MgTe (zinc blende): shear strain between [001] and [110] needed for a given minimum direct gap

Target: minimum direct gap of 2.08 eV for MgTe (zinc blende), within 0.01 eV. Setting to vary: shear strain between [001] and [110]. Calculations with PBEsol in the unnamed code. We can compute at 0, +2.25, +4.5 and +6.75 % and at no other settings.

Initial setting 0 %. Got 2.35 eV.

Too high at the first run, which sat at the edge of the settings. So we can only go one way. The next run uses +4.5 %. Result: 2.19 eV.

From a straight line through the last two results: about +7.6 %. Nearest setting, +6.75 %, gives 2.09 eV.

The result is within the tolerance. The search is finished after three runs.

Run list, oldest first:

```
strain (%)  minimum direct gap (eV)
0                              2.35
4.5                            2.19
6.75                           2.09
```